Which of 10 crystals of space group C2 has a formation energy of -1.20 eV/atom, within a tolerance of 0.10 eV/atom? To answer this, the formation energy of individual candidates is calculated in turn with PBEsol in VASP 6.6.1.

For all candidates, the mean atomic mass is known in advance and is given below.

```
candidate       mean atomic mass (u)
Sn2Se3S                         84.4
Si3SeO8                         24.3
TaNbAl6                         54.5
Cd2Cu3AgGe2Te8                 105.6
TaNbAg2O6                       58.6
TaNbAl2O8                       38.0
Nb2WCN2                         68.3
ZrSi3O8                         25.3
KLiMn3O6                        27.9
Ge2CO6                          28.1
```

As earlier results for crystals of space group C2 show, those with a higher mean atomic mass mostly have a higher formation energy as well, and this relationship informs the order in which candidates are examined.

The calculation for TaNbAg2O6, taken first, gives -1.97 eV/atom. Since the result falls short of the target, the next candidate is chosen with a higher mean atomic mass. This is Sn2Se3S, with a mean atomic mass of 84.4 u, and its calculation yields -0.28 eV/atom. Linear estimation from the two latest results indicates a mean atomic mass of about 70.4 u. Of those remaining, Nb2WCN2 (68.3 u) is the nearest, and it gives -0.91 eV/atom. Judging from the results and the rule that guided the search, the wanted crystal should have a mean atomic mass between 58.6 u and 68.3 u. Since no untried candidate falls in this range, the search stops at this point. In all, three runs were made. The closest was Nb2WCN2, at -0.91 eV/atom, compared with a target of -1.20 eV/atom.